## Search over thickness of a film with (110) faces for a given mean nearest-neighbour distance of Pd (fcc)

At which thickness of a film with (110) faces does the mean nearest-neighbour distance of Pd (fcc) come to 2.694 Å, within 0.003 Å? Calculations with PBEsol in GPAW 26.7.0 are used to answer this. No runs can be made at settings other than 4.1, 6.8, 9.6 and 12.3 Å.

The initial run is at 4.1 Å. It gives 2.641 Å. Starting from an extreme setting gave a value that is too low. That leaves settings on one side only, and the next run, with 6.8 Å, gives 2.662 Å. The last step went the right way but not far enough, so the next run is at 9.6 Å. It gives 2.681 Å. Moving further in the same direction to 12.3 Å gives 2.693 Å. The result lies close enough to the target of 2.694 Å, so no further run is needed.